## The effective hole mass of TaAlO4 (I4_1md) as a function of the biaxial strain in the (001) plane

For TaAlO4 (I4_1md), the goal is an effective hole mass of 2.080 mₑ within 0.040 mₑ, and PBE calculations in CP2K 2026.2 are used to find the biaxial strain in the (001) plane that achieves it. Only the settings -1.5, 0, +1.5 and +3 % were available for the calculations, and any answer must be drawn from them.

Starting at 0 %, the calculation returns 1.823 mₑ. This is too low, and a single run does not show which way to go, so a second run is made at -1.5 %. It gives 1.675 mₑ. Drawing a straight line through the last two results places the target near +2.6 %. The run at +3 %, the nearest possible setting, gives 2.466 mₑ. From the last two runs, a linear estimate puts the target at roughly +0.8 %. At +1.5 %, the closest setting available, the result is 2.065 mₑ. That is close enough to the target of 2.080 mₑ, and the search is complete after four runs.